The question addressed was which of 11 crystals that contain germanium attains a band gap of 4.11 eV, within 0.20 eV. The band gap was calculated successively for single candidates, using PBE0@PBE with GPAW. The calculations were based on structures relaxed in advance with r2SCAN. The mean atomic mass, already known for each candidate, is listed in the following table.

| candidate | structure | mean atomic mass (u) |
|---|---|---|
| Hf2SiGeO8 | C2/m | 48.8 |
| Si2GeSnO8 | Immm | 31.3 |
| Si3GeO8 | P1 | 23.7 |
| Zn4Si3GeN8 | P1 | 33.2 |
| ZrSi3Ge2N8 | C2 | 30.9 |
| BeGeAs2 | I-42d | 57.9 |
| Si5Ge3 | Cmm2 | 44.8 |
| GeSnSeS | R3m | 75.6 |
| SiGe | Pmm2 | 50.4 |
| GeSnSeS3 | P1 | 61.1 |
| Ge2SnN4 | P2_1/m | 45.7 |

Among crystals that contain germanium, a higher mean atomic mass has mostly been found together with a smaller band gap in earlier results. The choice of the next candidate is guided by this.

The first candidate was Si3GeO8, for which a band gap of 7.74 eV was obtained.

The value exceeds the target. Accordingly, SiGe, whose mean atomic mass is higher at 50.4 u, was calculated next and yielded 1.58 eV.

Drawing a straight line through the previous two results pointed to a mean atomic mass of about 39.4 u. Among those left, Si5Ge3 (44.8 u) was closest. Its result was 1.49 eV.

The result for Si5Ge3 moved away from the target, contrary to the rule of thumb. The mean atomic mass is therefore not the only factor, and the search was continued. Since the last result was too low, a candidate with a lower mean atomic mass was taken. For ZrSi3Ge2N8 (30.9 u), 4.03 eV was obtained.

This crystal meets the tolerance and is recorded as the result of the search, which required four runs.